Which biaxial strain in the (100) plane gives RbLaIrO4 (I4mm) a density of 7.775 g/cm³, within 0.010 g/cm³? To find out, we calculate the density with MACE-MPA-0 in MACE at several settings. We can carry out runs at -1, 0, +1 and +2 % and at no other settings.

We begin at +2 % and obtain 7.611 g/cm³.

So far the value is too low. Physics gives a clear hint here: stretching a crystal usually lowers its density. Following that hint, we move to +1 % and obtain 7.694 g/cm³.

By a straight-line estimate from the two latest runs, we need about 0.0 %. The closest setting is 0 %, which gives 7.772 g/cm³.

This meets the tolerance, and no further runs are needed.